This report covers a search for the biaxial strain in the (0001) plane that gives TiTaNb2N4 (P3m1) a density of states near the Fermi level of 0.250 states/eV per atom within 0.005 states/eV per atom, based on LDA calculations in VASP 6.6.1. Structures used here come from an earlier relaxation with r2SCAN. The available settings are limited to -3, -1.5, 0, +1.5 and +3 %, and no runs are possible in between.

At −3 %, the first calculation yields 0.233 states/eV per atom. Setting −1.5 % was chosen next. The first run, at the end of the available range, had given a value below the target, which leaves only settings on one side. The run with −1.5 % gives 0.247 states/eV per atom. This is within tolerance of the target, and the search ends.